The search covers 11 crystals that contain aluminium, of which one with a maximum zone-centre phonon frequency without LO shift of 316.2 cm⁻¹, to within 20.0 cm⁻¹, is required. Each candidate is calculated individually with SevenNet-0 in SevenNet.

The following table lists the candidates together with their known mean atomic mass.

```json
[
  {"candidate": "TiAl2Ir", "structure": "I-4m2", "mean atomic mass (u)": 74},
  {"candidate": "AlGa2AsP2", "structure": "P3m1", "mean atomic mass (u)": 51},
  {"candidate": "LaLu5Al2O12", "structure": "Cm", "mean atomic mass (u)": 63},
  {"candidate": "Ta3NbAl12", "structure": "Im-3m", "mean atomic mass (u)": 60},
  {"candidate": "Al6C5", "structure": "C2/m", "mean atomic mass (u)": 20},
  {"candidate": "NbAl4C4", "structure": "P-3m1", "mean atomic mass (u)": 28},
  {"candidate": "Al4Ni2PtRu", "structure": "R-3m", "mean atomic mass (u)": 65},
  {"candidate": "AlGaInN3", "structure": "P3m1", "mean atomic mass (u)": 42},
  {"candidate": "Al5CoCuPt2Ir", "structure": "Pm", "mean atomic mass (u)": 84},
  {"candidate": "LuScAl2O6", "structure": "R32", "mean atomic mass (u)": 37},
  {"candidate": "Al4As3P", "structure": "P3m1", "mean atomic mass (u)": 45}
]
```

Earlier results for crystals that contain aluminium show that those with a higher mean atomic mass mostly have a lower maximum zone-centre phonon frequency without LO shift, and this guides the choice of candidates. The first candidate is AlGa2AsP2, for which the maximum zone-centre phonon frequency without LO shift comes out as 392.5 cm⁻¹. Since the value exceeds the target, the next candidate should have a higher mean atomic mass. The choice falls on Ta3NbAl12 (60 u), which gives 311.5 cm⁻¹. With this value, the crystal meets the target of 316.2 cm⁻¹ and the search is complete after two runs.